**Looking for a target effective electron mass among crystals of two elements**

The question here is which of 9 crystals of two elements has an effective electron mass of 0.277 mₑ, within 0.030 mₑ. We calculate the effective electron mass for one candidate at a time with WC in FLEUR. The structures used here come from an earlier relaxation with r2SCAN.

For each candidate, the band gap is already known from earlier calculations:

```
candidate,structure,band gap (eV)
CdS,wurtzite,1.0
Sn3As4,P-43m,0.4
AlP,wurtzite,1.8
TiO2,P4_2/nmc,2.5
BiCl3,P6_3/m,2.9
PbS,P6_3/mmc,1.3
InP,wurtzite,0.5
BP,wurtzite,0.9
BP,zinc blende,1.2
```

For crystals of two elements, earlier results suggest that the band gap and the effective electron mass tend to rise together: a larger band gap mostly means a larger effective electron mass. That guides which candidate to try.

First up is CdS, with an effective electron mass of 0.113 mₑ. Since that falls short, we go for a larger band gap. PbS, with a band gap of 1.3 eV, gives 0.272 mₑ. With 0.272 mₑ, PbS is within range of 0.277 mₑ. The search needed two runs.